For Fe7CuC2 (P4/mmm), we search for the biaxial strain in the (001) plane that yields a density of 8.00 g/cm³ within 0.01 g/cm³, running LDA calculations in the unnamed plane-wave code. Runs are available at -1.5, -1, -0.5 and 0 % and at no other settings.

Starting at −0.5 %, we find 8.05 g/cm³. The current result is too high, and stretching a crystal usually lowers its density. The next run therefore uses 0 % and yields 7.99 g/cm³. With this result inside the tolerance, the search concludes. From an interpolation between the runs, exactly 8.00 g/cm³ falls at about −0.083 %.